Calculations with PBEsol in VASP 6.6.1 are used to find the biaxial strain in the (0001) plane at which GaAlN2 (P3m1) has a density of 4.768 g/cm³. A deviation of up to 0.010 g/cm³ is accepted. The available settings are -2, -1, 0, +1 and +2 %, and no others can be run.

The first setting is -1 %, and it gives 4.814 g/cm³.
So far the result is too high. It is known that stretching a crystal usually lowers its density. This points to +1 % as the next setting, which gives 4.674 g/cm³.
Drawing a straight line through the last two results puts the target near -0.3 %. The next run is at 0 %, the nearest setting available, and gives 4.743 g/cm³.
The target of 4.768 g/cm³ lies between the results for -1 % and 0 %, which are neighbouring settings. Neither result is within the tolerance. The closer one is 0 %, with 4.743 g/cm³. A straight line between the two results reaches the target at about -0.4 %.